The aim is to find, among 11 crystals of four elements, a crystal whose minimum direct gap is within 0.100 eV of 0.969 eV. Each candidate is calculated in turn with PBE+D3 in CP2K 2026.2. All crystal structures were relaxed beforehand with PBE+D3(BJ).

For all candidates, the mean atomic mass is known beforehand and listed below.

```
candidate	structure	mean atomic mass (u)
GaIn3TeSe3	Cm	97.3
Al2SbAsO8	P222	31.6
GaB5P2N4	Cm	20.1
Al2AsPO8	P222	24.0
Ca3Ga2Cl2O5	I4/mmm	34.2
Ga8Te3Se3S2	Cm	77.6
Ga5In3TeSe7	Cm	85.8
Al2AsNO8	P222	22.6
Ag2PH2Cl	Pm	47.4
LiInNF	R3m	38.7
LiH3CO3	Pna2_1	8.7
```

The choice uses the trend found earlier for crystals of four elements: a higher mean atomic mass mostly comes with a smaller minimum direct gap.

1. The first candidate, Ga8Te3Se3S2, gives 0.595 eV.
2. This is too low, so a crystal with a lower mean atomic mass follows: Ag2PH2Cl (47.4 u), which gives 1.029 eV.

The search therefore ends here, with this crystal as the one sought.